Crystals that contain chromium: search for a given formation energy

We searched 14 crystals that contain chromium for one with a formation energy of -1.92 eV/atom (within 0.05 eV/atom). Candidates were calculated one after another with PBE in VASP. Each candidate's mean atomic mass was available before the search:

```json
[
  {"candidate": "HfVCr4 (P-3m1)", "mean atomic mass (u)": 72.90},
  {"candidate": "MnCrIr2B2 (Amm2)", "mean atomic mass (u)": 85.50},
  {"candidate": "ScCr2Si2 (P2/c)", "mean atomic mass (u)": 41.02},
  {"candidate": "ZnCr5As3 (P-3c1)", "mean atomic mass (u)": 61.13},
  {"candidate": "ZrCrMoN3 (P3m1)", "mean atomic mass (u)": 46.87},
  {"candidate": "Cr3WO8 (Pm)", "mean atomic mass (u)": 38.98},
  {"candidate": "CrWSb2 (P-3m1)", "mean atomic mass (u)": 119.84},
  {"candidate": "Ti3Mn7Cr2 (P-3m1)", "mean atomic mass (u)": 52.68},
  {"candidate": "Cr3Mo (Fm-3m)", "mean atomic mass (u)": 62.98},
  {"candidate": "CrAlNi6 (P4/mmm)", "mean atomic mass (u)": 53.89},
  {"candidate": "Ta2CrSi6 (C222)", "mean atomic mass (u)": 64.71},
  {"candidate": "Cr2AuPb2 (I4_1/amd)", "mean atomic mass (u)": 143.07},
  {"candidate": "TiCrNi2B2 (P-62m)", "mean atomic mass (u)": 39.81},
  {"candidate": "Zn9Cr2Si3 (P-3m1)", "mean atomic mass (u)": 55.48}
]
```

We used a trend from earlier results for crystals that contain chromium: those with a higher mean atomic mass mostly have a higher formation energy.

1. The first candidate was ZnCr5As3, and its formation energy came out as 0.08 eV/atom.
2. Too high. The next candidate, Cr3WO8, had a lower mean atomic mass of 38.98 u and came out at -1.93 eV/atom.

This crystal met -1.92 eV/atom, which ended the search after two runs.